Here is the search for a mean nearest-neighbour distance of 2.8517 Å, within 0.0200 Å, among 12 crystals with the half-Heusler structure. Each candidate was calculated in turn with rSCAN in GPAW 26.7.0. For guidance I had the mean atomic mass of all candidates already, as in this table.

| candidate | mean atomic mass (u) |
|---|---|
| NbFeSb | 90.17 |
| ScAgSn | 90.51 |
| ScCuSn | 75.74 |
| VFeP | 45.92 |
| ScNiBi | 104.21 |
| VFeSb | 76.18 |
| TiPtGe | 105.19 |
| LuAuSn | 163.55 |
| TiNiSi | 44.88 |
| VFeBi | 105.26 |
| ScAuSn | 120.21 |
| NiRuSi | 62.62 |

Earlier results for crystals with the half-Heusler structure show that those with a higher mean atomic mass mostly have a larger mean nearest-neighbour distance as well, so I used that to guide the choice.

First up was ScAuSn, with a result of 2.8009 Å.

With the result too low, LuAuSn came next because of its higher mean atomic mass (163.55 u). It gave 2.8620 Å.

Since this is within the tolerance, this crystal is the answer, found after two runs.